Calculations with LDA in GPAW are used to find, among 11 crystals that contain aluminium, a crystal whose effective hole mass equals 0.428 mₑ to within 0.040 mₑ. Only one candidate is calculated at a time. Earlier calculations provide the band gap of every candidate, as summarised in the table below.

```json
[
  {"candidate": "AlAs", "structure": "zinc blende", "band gap (eV)": 1.32},
  {"candidate": "Al3Ga5Se8", "structure": "P3m1", "band gap (eV)": 0.81},
  {"candidate": "Al3GaSbAs3", "structure": "Cm", "band gap (eV)": 0.86},
  {"candidate": "MgSc2ZnAl2O8", "structure": "Imm2", "band gap (eV)": 3.97},
  {"candidate": "Al3AsP2", "structure": "P3m1", "band gap (eV)": 1.21},
  {"candidate": "Al2TeSe", "structure": "P-6m2", "band gap (eV)": 0.68},
  {"candidate": "Al3InP4", "structure": "I-42m", "band gap (eV)": 1.52},
  {"candidate": "AlGa3P4", "structure": "P3m1", "band gap (eV)": 1.33},
  {"candidate": "AlGa6InAs8", "structure": "I-42m", "band gap (eV)": 0.54},
  {"candidate": "AlGa3O6", "structure": "R3", "band gap (eV)": 3.39},
  {"candidate": "Al2GaAs2P", "structure": "Imm2", "band gap (eV)": 1.33}
]
```

The choice of the next candidate was guided by earlier results for crystals that contain aluminium, according to which the effective hole mass mostly rises with the band gap. The first candidate is Al2GaAs2P, for which an effective hole mass of 0.227 mₑ is obtained. A crystal with a larger band gap is required because the result lies below the target. Al3InP4, with a band gap of 1.52 eV, is calculated next and gives 0.311 mₑ. With the result below the target, AlGa3O6 is selected next for its larger band gap of 3.39 eV. This yields 1.424 mₑ. A band gap between 1.52 eV and 3.39 eV is indicated by the search rule together with the results obtained so far. Since no untried candidate has a band gap within these bounds, no further calculations were carried out. The closest result, 0.311 mₑ, was obtained for Al3InP4.